A Fermi velocity of 4.571 ×10⁵ m/s is wanted, within 0.100 ×10⁵ m/s. The candidates are 10 crystals of space group P4/mmm that contain rhodium. Each is calculated in turn, with LDA in SIESTA 5.4.2. The volume per atom of each candidate is known from earlier calculations. The values are listed below.

| candidate | volume per atom (Å³) |
|---|---|
| Al2CoRh | 11.992 |
| RhW | 14.240 |
| Al2RhRu | 12.881 |
| AlCuRh2 | 12.528 |
| TaCo2Rh | 12.206 |
| NbCo2Rh | 12.223 |
| NbRhIr2 | 14.249 |
| TiAlRh2 | 13.581 |
| TaRh | 15.038 |
| VRh | 12.941 |

It has been found for crystals of space group P4/mmm that contain rhodium that, where the volume per atom is larger, the Fermi velocity is mostly higher as well. This guides the search.

1. The first choice is NbCo2Rh, with a result of 3.173 ×10⁵ m/s.
2. Too low a value is found. Next comes VRh, whose volume per atom is larger, at 12.941 Å³. The result is 4.572 ×10⁵ m/s.

The crystal sought has therefore been found.